We want to know the pressure for which the density of states near the Fermi level of WMoP2I2 (P-6m2) comes to 0.610 states/eV per atom within 0.005 states/eV per atom. Calculations with LDA, carried out in VASP, will tell us. Before these calculations, all structures were relaxed with a different method, PBE+D3(BJ). For this task, the runs have been set up at 0, 1, 2, 3 and 4 GPa and at no other settings.

Our first run is at 0 GPa, and it comes out at 0.684 states/eV per atom.

Since the first run already sat at an end of the range and came out too high, the search can only move the other way. 1 GPa gives 0.654 states/eV per atom.

Fitting a straight line through the last two runs, we expect the target at about 2.5 GPa, so the next run is at 2 GPa, the nearest possible setting. It gives 0.630 states/eV per atom.

The linear estimate based on the last two runs is about 2.8 GPa. Since 3 GPa is the nearest setting we have, we run there and find 0.609 states/eV per atom.

That is close enough to the target of 0.610 states/eV per atom, and the search stops after four runs.